A crystal with a set shear modulus among crystals that contain arsenic

The aim is to find, among 9 crystals that contain arsenic, one with a shear modulus of 30 GPa, within 1 GPa. Candidates are calculated one by one with PET-OMat-S in UPET.

For each candidate, the mean nearest-neighbour distance from earlier calculations is as follows:

| candidate | structure | mean nearest-neighbour distance (Å) |
|---|---|---|
| Ga3InSbAs3 | Amm2 | 2.57 |
| InTlAsP | Pmm2 | 2.64 |
| AlGa4B3As4N4 | P3m1 | 1.86 |
| Y4CdAs4S | R3m | 2.72 |
| Al2B3As5 | R3m | 2.18 |
| In3As2P | Imm2 | 2.62 |
| Al3Ga4InSb6As2 | Pm | 2.61 |
| BaSrIn4As4 | P-3m1 | 2.86 |
| AlIn2BiAs2 | Cm | 2.61 |

Within crystals that contain arsenic, earlier results indicate that the shear modulus is mostly lower where the mean nearest-neighbour distance is larger. This guides which candidate comes next.

The first candidate is InTlAsP, with a shear modulus of 24 GPa. The value falls short of the target, which points to a smaller mean nearest-neighbour distance. Ga3InSbAs3, with 2.57 Å, gives 28 GPa. Since the result lies below the target, Al2B3As5 comes next, with a smaller mean nearest-neighbour distance of 2.18 Å. Its value is 57 GPa. The search ends without a match. The results so far and the rule that guided the search indicate that the wanted crystal should have a mean nearest-neighbour distance between 2.18 Å and 2.57 Å, but no untried candidate falls in that range. The closest result was that of Ga3InSbAs3, at 28 GPa.